### Finding the strain along [0001] under uniaxial stress that gives Si3Sn (R3m) the wanted mean nearest-neighbour distance

The aim is to find the strain along [0001] under uniaxial stress at which Si3Sn (R3m) has a mean nearest-neighbour distance of 2.430 Å, to within 0.001 Å. Each run uses GFN1-xTB in tblite. The accessible settings are limited to -3, -1.5, 0, +1.5 and +3 %.

Run one is made at 0 % and gives 2.437 Å. The current result is too high, and stretching a crystal usually moves its atoms apart. This points to -3 % as the next setting. The run there gives 2.423 Å. The last two runs, joined by a straight line, meet the target near -1.5 %. Of the available settings, -1.5 % is closest. It gives 2.430 Å. This is within the tolerance, and the search ends.